### The strain along [110] under uniaxial stress at which PbTiO3 (P4mm) reaches a target mean nearest-neighbour distance

The aim of this experiment is to find the strain along [110] under uniaxial stress at which PbTiO3 (P4mm) has a mean nearest-neighbour distance of 2.012 Å, with a tolerance of 0.001 Å. The runs use PET-OMat-S+D3(BJ) in UPET 0.3.1. The possible settings for a run are limited to 0, +0.8, +1.6 and +2.4 %, so the answer has to be found among these values.

At 0 %, the starting point, the calculation gives 2.008 Å.

So far the result is too low. It is known that stretching a crystal usually moves its atoms apart. The search therefore continues with +0.8 %, and the calculation returns 2.012 Å.

This value satisfies the tolerance, so the protocol stops at this point.